Calculations with PBE+D3(BJ) in GPAW determine the strain along [11-20] under uniaxial stress at which the volume per atom of Te (P3_221) comes to 31.840 Å³, within 0.020 Å³. Runs can be performed at -0.8, 0, +0.8 and +1.6 % and at no other setting.

The search begins at 0 %, giving 31.725 Å³. The value so far is too low. Since stretching a crystal usually gives it more volume, the next setting is +1.6 %, which gives 31.951 Å³.

The last two runs, joined by a straight line, reach the target at about +0.81 %. The run at +0.8 %, the nearest setting, yields 31.837 Å³. The target 31.840 Å³ is met within the tolerance, which ends the search after three runs.

The runs above are tabulated in the order made.

| strain (%) | volume per atom (Å³) |
|---|---|
| 0 | 31.725 |
| 1.6 | 31.951 |
| 0.8 | 31.837 |